## A target ionisation energy sought within films that contain arsenic

From a set of 15 films that contain arsenic, a crystal with an ionisation energy of 5.84 eV (tolerance 0.04 eV) is sought. The calculations are carried out with PBE in CP2K 2026.2, for one candidate at a time. The structural parameters on which these values rest were obtained in an earlier relaxation with PBEsol.

The following table lists the band gap of the candidates, taken from previous calculations.

```
candidate,crystal structure,film,band gap (eV)
Al2SbAs(11-20),P3m1,4.2 Å,1.706
GaAlAs2(11-20),P3m1,10.0 Å,1.349
In3SbAsP(11-20),P3m1,4.4 Å,1.503
LiAsSe2(110),C2/m,5.4 Å,0.426
AlIn2SbAs2(11-20),P3m1,6.5 Å,0.409
Al4InAs3P2(11-20),R3m,4.0 Å,2.000
Al3InAs4(010),Cm,8.2 Å,1.185
In3As2N(100),Imm2,6.0 Å,0.670
AlGa3As2P2(010),Cm,3.9 Å,1.806
GaIn4As4P(010),Imm2,6.3 Å,0.178
Al3As2P(11-20),P3m1,5.9 Å,0.276
Al2BAs3(11-20),P3m1,7.6 Å,0.845
ZnCdAsI(11-20),R3m,4.4 Å,2.450
Al4GaSbAs4(11-20),R3m,8.2 Å,0.909
BaZn2As2(101),–,"8 Å, As at the surface",0.626
```

Previous results for films that contain arsenic suggest that the ionisation energy is mostly higher when the band gap is larger, and the candidates are chosen accordingly.

The search begins with GaAlAs2(11-20), for which the calculated ionisation energy is 5.29 eV.

This lies below the target. With its larger band gap of 2.000 eV, Al4InAs3P2(11-20) is calculated next and gives 5.82 eV.

The result is within the tolerance, and the search ends with this crystal.